# Finding the share of S replaced by Te that gives GeSeS (single layer) the wanted density of states near the Fermi level

For GeSeS (single layer), we look for the share of S replaced by Te at which the density of states near the Fermi level comes to 0.23 states/eV per atom, allowing 0.01 states/eV per atom either way. We use r2SCAN in the unnamed code for each calculation. Only the settings 25, 50, 75 and 100 % can be used for the runs, so we have to pick from this list.

Our first run is at 75 %. It gives 0.30 states/eV per atom. The result is too high, but a single run does not show which way to move. A second run at 50 % gives 0.26 states/eV per atom. A straight line through the last two runs reaches the target at about 31 %. The nearest setting available is 25 %, and it gives 0.22 states/eV per atom. This result is within the tolerance, and we are done after three runs.